Here we search 14 crystals of space group I4/mcm for a volume per atom of 25.41 Å³, allowing 0.60 Å³. The calculations use PBE in VASP and treat one candidate at a time.

The table below lists the mean atomic mass of each candidate, which is already known.

```
candidate	mean atomic mass (u)
NaO3	17.75
MgZrO3	32.71
LaAlO3	42.78
Mn4Sn2P	69.74
RbO3	33.37
Tb4LuCo2As	125.43
Co5B2P	43.41
Ga2Au	112.14
KO3	21.77
LaMn4Sn2	85.15
Ti4CoSb2	70.56
Dy5Ni2Bi	142.36
Tb5Ni2Bi	140.13
In2Ag	112.50
```

In earlier results for crystals of space group I4/mcm, crystals whose mean atomic mass is higher mostly have a volume per atom that is larger. This gives us a reasonable order in which to try the candidates.

The calculation for Tb4LuCo2As comes first and gives 22.66 Å³. Since the value is too low, the next candidate should have a higher mean atomic mass. We take Dy5Ni2Bi, with 142.36 u, which gives 24.97 Å³. So Dy5Ni2Bi is the crystal we were looking for, with a value of 24.97 Å³. It took two runs to find it.